A search over biaxial strain in the (0001) plane for a target in-plane stress in Te (P3_121)

This protocol describes a search for the biaxial strain in the (0001) plane at which the in-plane stress of Te (P3_121) equals -0.209 GPa within 0.020 GPa. All runs use PET-MAD-S 1.6 in UPET 0.3.1. For this question, only the settings -1, -0.5, +0.5 and +1 % are open to us in the runs.

The first run, at -0.5 %, gives -0.099 GPa.

Known from physics: more stretching needs more tensile stress. With the current value too high, the search moves to -1 % and obtains -0.210 GPa.

The result is within the tolerance, which completes the search. In total we made two runs.